Search over share of V replaced by Nb for a chosen volume per atom of HfV3O8 (Pmmm)

At what share of V replaced by Nb does the volume per atom of HfV3O8 (Pmmm) come to 12.5 Å³ within 0.1 Å³? I determined this with PET-OMat-S calculations in UPET 0.3.1. The available runs cover 0, 33.3, 66.7 and 100 % and nothing in between.

I start at 0 % and get 11.0 Å³.

My first run used a setting at one end of the available range, and the value came out too low. That left only the settings on one side. I ran 33.3 % next, and it gave 11.6 Å³.

Since the last step fell short, I continue to 66.7 % and get 12.1 Å³.

By a linear estimate from the last two runs, the target lies near 93 %. I run the closest available setting, 100 %, and get 12.5 Å³.

This result meets the target within the tolerance, and four runs were enough.